This search looked for the pressure that brought the density of TiWGe (P-62m) to 11.491 g/cm³, with a tolerance of 0.030 g/cm³, using PBEsol in GPAW 26.7.0. Runs were possible only at the following settings: 0, 3, 6 and 12 GPa.

A first calculation was made at 0 GPa. The result was 10.901 g/cm³. The run left the value too low. As pressure raises the density, the setting was moved to 6 GPa, and the result was 11.215 g/cm³.

A straight line through the last two runs reached the target at about 11.3 GPa. The nearest setting available was 12 GPa, which gave 11.503 g/cm³. The tolerance was met at this point, and the search ended.